### Control of the band gap of W2Mo2SeS7 (Pm) by biaxial strain in the (001) plane

Calculations with vdW-DF2 in SIESTA were used to find the biaxial strain in the (001) plane at which W2Mo2SeS7 (Pm) has a band gap of 0.86 eV, within 0.01 eV. The calculations used structures that had previously been relaxed with r2SCAN+D3(BJ). Calculations are available only at -2.4, -1.6, -0.8 and 0 %.

The initial run at -2.4 % resulted in 1.00 eV. The search began at an extreme setting. That run gave a value above the target. All remaining candidates therefore lie on one side. The next run, at -0.8 %, gives 0.92 eV. The last two runs define a straight line that meets the target at roughly +0.40 %. The nearest setting we could use was 0 %, and it gave 0.86 eV. This lies within the tolerance of the target value. No further runs are needed.